I want the shear strain between [001] and [100] at which Si3Ge (Pmc2_1) has a band gap of 0.69 eV, to within 0.02 eV. The runs are HSE06 calculations in VASP. The structures were relaxed beforehand with r2SCAN, not with the method used here. My calculations are restricted to 0, +2.25, +4.5 and +6.75 %, so the answer has to come from those runs.

First run at 0 %: 0.83 eV. My first run was at one end of the range of settings, and its value came out too high. That leaves only settings on one side, so I ran +2.25 % next. It gives 0.81 eV. The step went the right way but fell short. At +6.75 %, further on, I get 0.65 eV. The results at +2.25 % and +6.75 % bracket the target. I try +4.5 %, in between, and get 0.74 eV. I end the search without a match. 0.69 eV lies between the results for +4.5 % and +6.75 %, which are neighbours, yet both miss by more than the tolerance. +6.75 % comes nearest with 0.65 eV. Interpolating linearly between them, I would expect 0.69 eV at about +5.8 %.

The table below gives every run in the order it was made.

```
strain (%)	band gap (eV)
0	0.83
2.25	0.81
6.75	0.65
4.5	0.74
```